The question addressed is which biaxial strain in the (11-20) plane brings the density of CoNiSi4 (R-3m) to 5.009 g/cm³, within 0.007 g/cm³. Answers are obtained from PET-OMAD-S calculations carried out in UPET. Calculations are available only at the following settings: -2.4, -1.6, -0.8 and 0 %.

The first run, at -2.4 %, gives 5.162 g/cm³. So far the value is too high. It is known that stretching a crystal usually lowers its density. The search therefore moves to -1.6 %, and the result is 5.111 g/cm³. A straight line through the last two results reaches the target at about 0.00 %. The nearest available setting, 0 %, gives 5.013 g/cm³. This is within the tolerance around the target, and no further runs are needed. The search required three runs in total.